For 13 crystals that contain boron, r2SCAN calculations in VASP 6.6.1 determine the minimum direct gap one crystal at a time until one matches 0.45 eV within 0.09 eV.

The table below lists the mean atomic mass of each candidate, which is already known.

| candidate | structure | mean atomic mass (u) |
|---|---|---|
| GaB2Sb3 | Imm2 | 76.1 |
| Sc3BN4 | P2_1/m | 25.2 |
| Ga5BAs6 | P3m1 | 67.4 |
| InTlB2O6 | R-3 | 43.7 |
| Al2In2BP5 | Cm | 44.9 |
| B2Se3 | P3_121 | 51.7 |
| AlB2PN2 | I-4m2 | 17.9 |
| In5BN6 | R3 | 55.7 |
| Al2B3As2P3 | Imm2 | 32.9 |
| BN | rock salt | 12.4 |
| ScAl2BN4 | P3m1 | 20.7 |
| B3PN2 | Imm2 | 15.2 |
| GaBSbAs | R3m | 69.3 |

The search draws on a trend from earlier results: crystals that contain boron with a higher mean atomic mass mostly have a smaller minimum direct gap.

First, we calculate ScAl2BN4 and obtain 2.75 eV.

Too high, so we choose In5BN6, whose mean atomic mass is higher at 55.7 u. Its result is 0.47 eV.

That matches the target of 0.45 eV within the tolerance, and the search ends after two runs.